### Finding a set effective hole mass among crystals of three elements

Task: among 10 crystals of three elements, find one with an effective hole mass of 1.27 mₑ, within 0.04 mₑ. Method: r2SCAN+D3(BJ). Program: VASP 6.6.1. One candidate per run. Table: minimum direct gap for each candidate, from earlier calculations.

```
candidate  structure  minimum direct gap (eV)
MgSiAs2        I-42d                     1.48
In6Se5S           Cm                     0.90
HfPtS4          P2/m                     1.21
In2SeS            Cm                     1.82
CaH2O2         P-3m1                     4.97
ZnSn7O8         Pmm2                     1.58
GaIn3S4           Cm                     1.28
W4Se3S5           Pm                     1.50
In4Se3S           Pm                     0.92
Mo2TeS3           Cm                     1.45
```

Among crystals of three elements, a larger minimum direct gap mostly goes with a larger effective hole mass, according to earlier results. We use this to choose the next candidate. Mo2TeS3 is calculated first. The effective hole mass is 0.95 mₑ. Too low. So the next candidate has a larger minimum direct gap. This is In2SeS, at 1.82 eV. Result: 0.38 mₑ. The result for In2SeS moved away from the target. This goes against the rule of thumb. So the minimum direct gap is not all that counts. The search goes on. As the result is too low, CaH2O2 is taken next, its minimum direct gap of 4.97 eV being larger. The calculation gives 1.29 mₑ. This is the crystal we were looking for. No further candidate is needed.